Aim: among 8 films that contain calcium, find one with an ionisation energy of 7.63 eV (tolerance 0.10 eV). Each candidate is calculated in turn with PBE, using GPAW 26.7.0.

Table of band gaps for the candidates, taken from earlier calculations:

```
candidate         crystal structure                     film  band gap (eV)
CaZn2Sb2(10-11)               P-3m1                   10.4 Å            0.5
CaPbO2(100)                    Pmma                    7.4 Å            1.4
CaSnO3(001)                    Pnma                   11.2 Å            1.4
CaWO4(001)                   I4_1/a                    8.6 Å            3.9
CaZrO3(100)                    Pnma                    8.7 Å            3.7
CaV2O6(010)                    C2/m                    7.3 Å            2.9
SrCa2BiP(110)                P4/mmm                   12.3 Å            0.2
CaMg2BiAs(11-20)                  –  10 Å, As at the surface            0.7
```

Past results for films that contain calcium: where the band gap is larger, the ionisation energy is mostly higher too. Choosing candidates on that basis. Run 1: CaZn2Sb2(10-11), with an ionisation energy of 4.09 eV. Since the last result is too low, tried CaZrO3(100) (a larger band gap, 3.7 eV) and got 6.01 eV. That is below the target. Moved to a larger band gap with CaWO4(001), at 3.9 eV. Result: 7.61 eV. This crystal meets the target of 7.63 eV. Search ended after three runs.